### Matching a target mean nearest-neighbour distance of MgZn4S5 (R3m) through adjustment of the biaxial strain in the (0001) plane

This section seeks the biaxial strain in the (0001) plane for which MgZn4S5 (R3m) attains a mean nearest-neighbour distance of 2.3558 Å, allowing a deviation of 0.0020 Å. The mean nearest-neighbour distance is calculated with PET-OMat-S using UPET 0.3.1. Runs were possible at -3, -1.5, 0, +1.5 and +3 % only, and the discussion below is confined to these settings.

Beginning at -3 %, the first run returns 2.3393 Å. At 0 %, the calculation gives 2.3660 Å. This setting was selected because the preceding value was too low and because stretching a crystal usually moves its atoms apart.

Linear estimation from the two latest runs suggests a setting of about -1.1 %. The nearest available choice, -1.5 %, is calculated next and yields 2.3559 Å. The deviation from the target is within the tolerance. The search is accordingly complete after three runs.